PBEsol calculations in GPAW 26.7.0 are used to find the strain along [0001] under uniaxial stress at which Ga3AlAs4 (P3m1) has a mean nearest-neighbour distance of 2.4616 Å, to within 0.0006 Å. Only the settings 0, +1.2, +2.4 and +3.6 % are open for runs.

First run at 0 %: 2.4602 Å. Current value: too low. It is known that stretching a crystal usually moves its atoms apart. This points to +1.2 % as the next setting, and it gives 2.4632 Å. No available setting is within the tolerance. Between the neighbouring settings 0 % and +1.2 % the result passes 2.4616 Å, but neither value is near enough. 0 % is closer and gives 2.4602 Å. Drawing a straight line between the two results gives about +0.6 % as the crossing point.